Searching crystals of two elements for a given density

Which of these 11 crystals of two elements has a density of 16.14 g/cm³, within 0.40 g/cm³? We'll check them one by one, using EAM in LAMMPS 22 Jul 2025. First, the mean atomic mass. We already have it for all of them:

| candidate | mean atomic mass (u) |
|---|---|
| Al7Cu (R-3m) | 31.6 |
| Ni3Pd (I4/mmm) | 70.6 |
| CoPd (P-3m1) | 82.7 |
| Fe2Ni5 (R-3m) | 57.9 |
| Ni2Cu7 (P-31m) | 62.5 |
| Pd2Pt7 (P-31m) | 175.4 |
| W2Mo (C2/m) | 154.5 |
| ZrMo (CsCl type) | 93.6 |
| Al2Cu3 (C2/m) | 48.9 |
| TiW4 (C2/m) | 156.6 |
| Fe3Ni2 (I4/mmm) | 57.0 |

We look at earlier results for crystals of two elements. Those with a higher mean atomic mass mostly show a higher density. So we choose with that in mind.

Start with Ni3Pd. It comes out at 9.76 g/cm³.

Too low. So next we want a higher mean atomic mass. That's W2Mo, at 154.5 u. It gives 16.17 g/cm³.

Good. This is the crystal we wanted.